## Which biaxial strain in the (010) plane brings TaNbAl2O8 (Cm) to the wanted minimum direct gap?

This report tracks a search: we vary the biaxial strain in the (010) plane for TaNbAl2O8 (Cm) until its minimum direct gap reaches 3.928 eV within 0.006 eV, calculating with PBE in Quantum ESPRESSO 7.5. At present the workflow accepts just the settings -2, -1, 0, +1 and +2 %.

The first run, at 0 %, gives 3.862 eV. This is too low, and one run does not show which way to go, so we make a second run at -2 %. It gives 3.931 eV. That meets the tolerance, and the search for 3.928 eV ends here.